Dependence of the minimum direct gap of MgZnO2 (C2/m) on strain along [100] under uniaxial stress

For MgZnO2 (C2/m), the strain along [100] under uniaxial stress that gives a minimum direct gap of 2.39 eV within 0.01 eV is determined with PBEsol, using FLEUR MaX-R8.1. Runs are possible only at the following settings: -3.6, -2.4, -1.2 and 0 %.

The search is started at −1.2 %, where 2.42 eV is obtained. The value exceeds the target. Since the direction is not known from a single run, a second run is made at −2.4 %, giving 2.45 eV. From a straight line through the two most recent results, the target is expected near 0.0 %. At 0 %, the closest available setting, 2.39 eV is obtained. The target of 2.39 eV is thereby met within the tolerance. No further runs are needed.